Calculations with MACE-MPA-0 in MACE are used to find the pressure at which the mean nearest-neighbour distance of La (bcc) comes to 3.477 Å, within 0.010 Å. The available runs cover 0, 1, 2 and 4 GPa and nothing in between.

A first run at 2 GPa returns 3.556 Å.

The value so far is too high. Since pressure usually brings the atoms closer together, the next setting to try is 4 GPa, which gives 3.477 Å. This result falls inside the tolerance, and the search stops here.